Among 11 crystals of space group Cm, a crystal is sought whose effective hole mass is 0.284 mₑ, to within 0.050 mₑ. For this purpose the effective hole mass is calculated candidate by candidate with PBE using CP2K. The geometries had been obtained in advance by relaxation with r2SCAN+D3(BJ).

For each candidate, the band gap has already been calculated. The values are given below.

| candidate | band gap (eV) |
|---|---|
| NaHf2HO5 | 3.012 |
| NaZr2HO5 | 2.794 |
| WMo3Se2S6 | 0.815 |
| Hf3Se5S | 0.685 |
| MgSn5O6 | 0.701 |
| WMoS4 | 0.969 |
| W2MoS6 | 1.008 |
| PtSn2Se5S | 0.927 |
| W3SeS5 | 1.025 |
| WMo2Se3S3 | 0.948 |
| HfSeS | 0.779 |

For crystals of space group Cm, a larger band gap has mostly been found to go with a larger effective hole mass in earlier results, and the choice of the next candidate is guided accordingly. The calculation is first performed for W3SeS5, yielding an effective hole mass of 0.692 mₑ. To lower the result, a crystal with a smaller band gap is required, and MgSn5O6, with 0.701 eV, is selected. It gives 0.790 mₑ. Against the expectation from the rule of thumb, the value for MgSn5O6 lies further from the target. It follows that the band gap is not all that matters, and further candidates are examined. Since the value exceeds the target, a candidate with a smaller band gap is chosen, namely Hf3Se5S (0.685 eV). The calculation yields 0.261 mₑ. This crystal is therefore the one that was sought, and the search ends.